This study searches 8 crystals with the wurtzite structure for an elastic constant C33 of 81 GPa within 20 GPa. Each candidate is evaluated in turn with SevenNet-l3i5 as implemented in SevenNet. The table below gives the mean nearest-neighbour distance of each candidate, taken from previous calculations.

| candidate | mean nearest-neighbour distance (Å) |
|---|---|
| InN | 2.185 |
| InAs | 2.674 |
| InSb | 2.874 |
| MgTe | 2.818 |
| InP | 2.576 |
| CuI | 2.618 |
| MoN | 1.991 |
| BN | 1.567 |

For crystals with the wurtzite structure, earlier data suggest that the elastic constant C33 is mostly lower where the mean nearest-neighbour distance is larger, which is used to direct the search. The first candidate, MoN, gives an elastic constant C33 of 534 GPa. Since the result lies above the target, the next candidate should have a larger mean nearest-neighbour distance. The choice is CuI (2.618 Å), giving 71 GPa. The result agrees with 81 GPa within the tolerance, so this crystal is the one sought.